Searching crystals of space group P-43m for a given band gap

Which of these 10 crystals of space group P-43m reaches a band gap of 3.465 eV, within 0.200 eV? Candidates are calculated singly with mBJ in VASP. The structures had been relaxed beforehand with a different method, PBEsol. The table below lists the mean atomic mass of each candidate, known in advance.

```
candidate  mean atomic mass (u)
AlB3P4                    22.91
GaIn3N4                   58.78
Hg4TeSe3                 145.86
AlB3N4                    14.43
Zn3HgTe4                 113.39
Ga3InAs4                  77.96
Al4AsP3                   34.47
AlB3As4                   44.89
Ga3AlN4                   36.52
Na3Li5O4                  13.97
```

Earlier results for crystals of space group P-43m show that a higher mean atomic mass mostly goes with a smaller band gap. This guides the choice.

The first candidate is GaIn3N4, with a band gap of 1.031 eV.

To bring the value up, we choose a lower mean atomic mass. Na3Li5O4 has 13.97 u and gives 6.072 eV.

A straight line through the last two results puts the target at a mean atomic mass of about 37.14 u. Of the crystals left, Ga3AlN4 comes nearest (36.52 u), and it gives 3.450 eV.

Its value matches 3.465 eV within the tolerance, so this is the crystal looked for.